We search 11 crystals of space group P-3m1 that contain oxygen for one with a band gap of 4.14 eV within 0.20 eV, calculating the band gap with LDA in Quantum ESPRESSO for one candidate at a time. The calculations start from structures relaxed with PBE+D3(BJ).

The following table gives the mean atomic mass of each candidate, available before the search.

| candidate | mean atomic mass (u) |
|---|---|
| CdH2O2 | 29 |
| Al2SnPbO6 | 48 |
| CaH2O2 | 15 |
| Mg4H2O5 | 16 |
| HfSb2H2O6 | 47 |
| HfIn2CdO4 | 73 |
| ZrTiO4 | 34 |
| PtIrO4 | 75 |
| ZrVO4 | 34 |
| In2CdSnO4 | 66 |
| HfSnO4 | 60 |

Among crystals of space group P-3m1 that contain oxygen, a higher mean atomic mass mostly goes with a smaller band gap in earlier results. We use this trend to choose the next candidate. Starting with In2CdSnO4, we find a band gap of 0.00 eV. The value falls short of the target, and we choose CaH2O2, whose mean atomic mass is lower at 15 u. It gives 4.05 eV. The result identifies this crystal as the one sought.